Among 8 crystals that contain iron, we want one whose net spin moment per atom comes to 1.44 μB, within 0.05 μB. Calculations run one candidate at a time with LDA in PySCF. For the structures, we relied on a prior relaxation with r2SCAN. From earlier calculations, the density of states near the Fermi level is already known for every candidate:

```
candidate          DOS within 0.2 eV of the Fermi level (states/eV per atom)
GaFe2Co (F-43m)                                                        0.878
Fe2CoPb (F-43m)                                                        0.905
Sr2HfFeO6 (Fm-3m)                                                      0.374
Fe2CoSi (F-43m)                                                        0.460
Sr2FeSnO6 (Fm-3m)                                                      0.206
Fe2CoSn (F-43m)                                                        0.809
Sr2ZrFeO6 (Fm-3m)                                                      0.360
Fe2CoGe (F-43m)                                                        0.636
```

Earlier results for crystals that contain iron show that those with a higher density of states near the Fermi level mostly have a larger net spin moment per atom, which helps choose where to look next.

The search begins with Sr2FeSnO6. Its net spin moment per atom is 0.40 μB.

Too low a value calls for a higher density of states near the Fermi level. The candidate Fe2CoGe, with 0.636 states/eV per atom, is calculated next and gives 1.31 μB.

That is too low, so a crystal with a higher density of states near the Fermi level is next: Fe2CoSn, whose density of states near the Fermi level is 0.809 states/eV per atom. It gives 1.46 μB.

This crystal meets the requirement, which finishes the search after three runs.